The aim is to locate the biaxial strain in the (0001) plane for which the in-plane stress of TaWMoS6 (P3m1) comes to 2.04 GPa within 0.40 GPa, using r2SCAN+D3(BJ) in the unnamed code. Keep in mind that the available settings are limited to -1.5, -0.75, +0.75 and +1.5 %.

The search begins at -0.75 %, which gives -2.26 GPa.

Because more stretching needs more tensile stress, a result that is too low points toward +1.5 %. Running that setting gives 4.22 GPa.

Following a linear estimate based on the last two runs, the target lies near +0.74 %. The nearest available choice, +0.75 %, gives 2.17 GPa.

That falls within the tolerance, so no further runs are needed.